The minimum direct gap of 8 crystals that contain scandium is calculated one candidate after another with PBEsol+U in VASP 6.6.1, until one is within 0.060 eV of 1.276 eV. The following table gives the known mean atomic mass of every candidate.

```
candidate             mean atomic mass (u)
ScZnGaO4 (R3m)                        34.9
ScNiP (half-Heusler)                  44.9
ScAlBi2O6 (P4/mmm)                    58.6
ScZnInO4 (R3m)                        41.3
LuScAl2O6 (P4/mmm)                    37.0
CuScO2 (R-3m)                         35.1
ScAlCu2O4 (C2/m)                      32.9
ScZnAlO4 (R3m)                        28.8
```

Earlier results for crystals that contain scandium show that those with a higher mean atomic mass mostly have a smaller minimum direct gap. This was used to guide the choice. The first candidate is ScZnInO4, with a minimum direct gap of 1.747 eV. Because the result is too high, ScNiP is calculated next, as its mean atomic mass of 44.9 u is higher. It gives 1.265 eV. The result matches the target of 1.276 eV, so this is the crystal sought. The search took two runs.